This search targets a mean nearest-neighbour distance of 2.1319 Å, within 0.0009 Å, for Ba2NbFeO6 (P4/mmm). The variable is the biaxial strain in the (110) plane, and PBEsol calculations in VASP supply each value. Runs are available at -3, -2, -1 and 0 % and at no other settings.

We begin at 0 % and obtain 2.1378 Å.

The value so far is too high. Since stretching a crystal usually moves its atoms apart, the search moves to −1 %, which gives 2.1314 Å. The value now falls within the tolerance, which ends the search after two runs.